The task is to pick out, from 9 crystals of three elements, one that has a maximum zone-centre phonon frequency without LO shift of 138.12 cm⁻¹ within 20.00 cm⁻¹. We calculate the maximum zone-centre phonon frequency without LO shift for a single candidate at a time with MACE-MPA-0, run in MACE 0.3.16.

We can draw on earlier calculations here, since they give the volume per atom of every candidate. The table that follows summarizes them.

| candidate | structure | volume per atom (Å³) |
|---|---|---|
| ZnSnO2 | P4/mmm | 13.81 |
| CoNiB2 | C2/m | 7.89 |
| VIrSi2 | Pmc2_1 | 13.19 |
| ScZrGa2 | Pmmm | 18.82 |
| TiNb3O8 | Pmmm | 11.91 |
| KHgSe | C2/m | 32.04 |
| Ga2Cd3Pt3 | Pmm2 | 18.45 |
| Nb6GaIn | Pm-3 | 18.13 |
| MgSc2Al | Heusler | 21.09 |

To choose among the candidates, we rely on earlier results for crystals of three elements. In those, a larger volume per atom has mostly been accompanied by a lower maximum zone-centre phonon frequency without LO shift. To get started, we calculate ZnSnO2 and obtain 176.55 cm⁻¹. To bring the value down toward the target, we pick a crystal with a larger volume per atom, namely Nb6GaIn with 18.13 Å³. It yields 121.24 cm⁻¹. So this is the crystal we were looking for, with a result close enough to 138.12 cm⁻¹. The search took two runs.